For ZnCdO2 (R3m), we seek the thickness of a film with (11-20) faces giving a surface energy of 0.908 J/m², with a tolerance of 0.002 J/m², from LDA calculations carried out in GPAW 26.7.0. Calculations are available only at 5, 6.6, 8.3 and 10 Å.

At 5 Å, the first calculation yields 0.986 J/m². Because the first run, at the end of the range, produced a value above the target, the search continued on the only side left. The run at 8.3 Å gave 0.904 J/m². The target lies between the results at 5 Å and 8.3 Å, so the next run is at 6.6 Å, which lies between them. It gives 0.908 J/m². This result lies within the tolerance, which ends the search after three runs.